# Finding the pressure at which RbScHf2O6 (Amm2) reaches a target density

At which pressure does the density of RbScHf2O6 (Amm2) reach 7.014 g/cm³, within 0.020 g/cm³? We answer this with r2SCAN calculations in VASP 6.6.1. The available runs cover 0, 2.5, 5 and 7.5 GPa, and no other settings.

The first run, at 2.5 GPa, gives 7.131 g/cm³.

The current value is too high. We know that pressure raises the density. That points to 0 GPa as the next setting, and it gives 7.016 g/cm³. This is within the tolerance, so the search ends here.